At what biaxial strain in the (100) plane does the density of Zr3Hf2MoN6 (Cm) come to 9.68 g/cm³? A result within 0.01 g/cm³ is accepted, and each run is made with PET-OMat-S in UPET. It is assumed that runs are possible at -2.25, -1.5, -0.75 and 0 % and at no other settings.

First, the calculation is carried out at -2.25 %. The result is 9.94 g/cm³. It is known that stretching a crystal usually lowers its density. With the current value too high, the setting is therefore moved to -0.75 %, and 9.77 g/cm³ is obtained.

Drawing a straight line through the two most recent results places the target at about +0.04 %. The calculation is carried out at 0 %, the setting closest to this, giving 9.68 g/cm³. This value is accepted, as it lies within the tolerance of the target.

A summary of all runs is given in the following table, arranged in the order in which they were made.

```
strain (%)  density (g/cm³)
-2.25                  9.94
-0.75                  9.77
0                      9.68
```